Finding a target volume per atom among crystals of space group R3m

The aim is to find, among 13 crystals of space group R3m, one with a volume per atom of 30.3 Å³, within 0.8 Å³. Candidates are calculated one by one with PBEsol in GPAW.

The following table gives the known mean atomic mass of every candidate.

```
candidate    mean atomic mass (u)
CdPbSe2                    119.39
SnGeSiC                     57.86
Cs2SnI3Cl3                  96.84
AlAuTe2                    119.79
Ge2SnC                      69.00
Al3Ga4InAs8                 67.13
SrAg4BiP                   108.44
Re4As6S3                    99.27
CdZnS2                      60.48
LiScTeSe                    64.62
NbMoSiC                     57.24
AgNO3                       33.97
GeSnPb2                    151.44
```

The choice follows a trend seen in earlier results for crystals of space group R3m: where the mean atomic mass is higher, the volume per atom is mostly larger.

The first candidate is GeSnPb2, with a calculated volume per atom of 34.4 Å³.

The value is above the target, so AlAuTe2 comes next. Its mean atomic mass, 119.79 u, is lower, and its result is 30.2 Å³.

The target value 30.3 Å³ is met by this crystal, and the search stops.